Target: a bulk modulus of 53.6 GPa ± 2.0 GPa, among 10 crystals of space group Pm-3m that contain tin. Each bulk modulus is calculated individually with PBEsol in VASP. For each candidate, the mean nearest-neighbour distance is already known from previous calculations:

```
candidate  mean nearest-neighbour distance (Å)
Sn4AsP3                                 2.7835
Mg8GeSn3                                2.8388
Sn3PbF8                                 2.5149
Fe3SnC                                  2.0504
Sr3SnO                                  2.7612
Mg3SnO                                  2.3512
Mg8Si3Sn                                2.7709
Sn4Sb3As                                3.0023
Y3SnC                                   2.6164
Mg8SiSn3                                2.8288
```

Earlier results for crystals of space group Pm-3m that contain tin show that those with a larger mean nearest-neighbour distance mostly have a lower bulk modulus. This guides the choice of the next candidate. First, Sn3PbF8 is calculated, giving a bulk modulus of 79.1 GPa. Since the value is too high, we choose Y3SnC, whose mean nearest-neighbour distance is larger at 2.6164 Å. The result is 88.5 GPa. Y3SnC goes against the rule of thumb: its result is further from the target, so other factors besides the mean nearest-neighbour distance matter. Since the value is too high, we choose Mg8Si3Sn, whose mean nearest-neighbour distance is larger at 2.7709 Å. The result is 53.0 GPa. With this result, the sought crystal is found and the search is complete.